We sought the strain along [001] under uniaxial stress at which ZrHf2NbO8 (Pmm2) had a mean nearest-neighbour distance of 2.052 Å, within 0.001 Å, and answered the question with PBEsol in VASP 6.6.1. Only the settings -1.2, 0, +1.2 and +2.4 % were open to calculation.

Starting at 0 %, the calculation gave 2.057 Å. As the result lay above the target and the direction was not yet known, a second run was made at +1.2 %. This gave 2.052 Å. This result met the target of 2.052 Å within the tolerance, which ended the search after two runs.